**Finding the thickness of a hydrogen-capped film with (10-10) faces that gives Ge (P6_3/mmc) a chosen electron affinity**

The question here is which thickness of a hydrogen-capped film with (10-10) faces brings the electron affinity of Ge (P6_3/mmc) to 3.385 eV within 0.020 eV. It is answered with PBEsol calculations in GPAW. The choice is limited to 3.5, 6.9, 10.4 and 13.9 Å, because runs were possible only at these settings.

The first run, at 10.4 Å, gives 3.625 eV. The value is too high. Since a single run does not show the direction, a second run follows at 6.9 Å, giving 3.567 eV. The direction was right, but the step was too small. A run further on, at 3.5 Å, gives 3.398 eV. The difference from the target is within the tolerance, and the search was complete after three runs.